This entry determines, by PBEsol calculations in VASP, the biaxial strain in the (10-10) plane at which ZnAlAsS (R3m) attains a density of 3.77 g/cm³ within 0.01 g/cm³. I can only run calculations at the following settings: 0, +1, +2 and +3 %.

The run at 0 % comes first and gives 3.92 g/cm³. I next try +1 %, because the current value is too high and stretching a crystal usually lowers its density. The run gives 3.87 g/cm³. The linear estimate through the last two points is +3.0 %. Taking the nearest available setting, +3 %, I obtain 3.77 g/cm³. With 3.77 g/cm³ at +3 %, the target of 3.77 g/cm³ is met. The search took three runs.

For reference, here are all the runs described so far, in the order they were made.

| strain (%) | density (g/cm³) |
|---|---|
| 0 | 3.92 |
| 1 | 3.87 |
| 3 | 3.77 |